**Finding the pressure at which CaMg3H8 (Immm) reaches a target mean nearest-neighbour distance**

To locate the pressure at which CaMg3H8 (Immm) attains a mean nearest-neighbour distance of 1.904 Å within 0.004 Å, we performed MACE-MPA-0 calculations in MACE at several settings. Only the settings 0, 1.5, 3, 4.5 and 6 GPa are admissible in the runs, which means that the search proceeds over these values alone.

We begin at 0 GPa, where the calculation yields 1.961 Å. As the current result is too high and pressure usually brings the atoms closer together, the search continues on the side this indicates, with 1.5 GPa. That run gives 1.939 Å. From a straight line through the last two points, the target should lie at about 3.9 GPa. The closest setting that can be used is 4.5 GPa, which yields 1.903 Å. The target of 1.904 Å is thus met within the tolerance, which concludes the search.